For ZrTiSn2O6 (P4mm), the pressure was varied to bring the minimum direct gap to 2.349 eV, within 0.007 eV. Each run was a PBE calculation in VASP 6.6.1. Runs were possible only at the settings 0, 2, 4 and 8 GPa, so the calculations were limited to these values.

The first run, at 0 GPa, gave 2.394 eV. With the first result too high at the outermost setting, only one direction was left to search. I then ran 4 GPa, and it gave 2.322 eV. From a straight line through the two most recent runs, the target lay at about 2.5 GPa. The next run was made at 2 GPa, the nearest available setting, and gave 2.353 eV. This met the target of 2.349 eV within the tolerance, so the search was complete.